Here we're looking for the pressure that gives Bi2Te3 (tetradymite) a shortest interatomic distance of 3.036 Å, within 0.004 Å. The calculations are done with PBE+D3(BJ) in the unnamed code. Keep in mind that the choices are -1, 0, 3 and 7 GPa. We can't do a run at any other setting.

The first run, at 0 GPa, gives 3.068 Å. The value so far is too high, and we know that pressure usually brings the atoms closer together. That points us to 7 GPa, which gives 2.997 Å. If you draw a straight line through the last two points, it reaches the target near 3.2 GPa. So we go to 3 GPa, the closest available, and get 3.035 Å. That lands inside the tolerance around the target of 3.036 Å, so we stop.